At which strain along [010] under uniaxial stress does the Fermi velocity of W2Mo (Fmmm) reach 7.694 ×10⁵ m/s, within 0.010 ×10⁵ m/s? To answer this, calculations with PBEsol in VASP are run at several settings. The settings available for the runs are limited to -0.75, 0, +0.75 and +1.5 %.

Starting at 0 %, we obtain 7.799 ×10⁵ m/s. So far the value is above the target. To learn which way to go, we make a second run at +1.5 %, and it returns 7.592 ×10⁵ m/s.

If the last two results are joined by a straight line, the target falls at about +0.76 %. The closest setting on offer is +0.75 %, which gives 7.695 ×10⁵ m/s. This meets the target of 7.694 ×10⁵ m/s within the tolerance, and so the search is finished.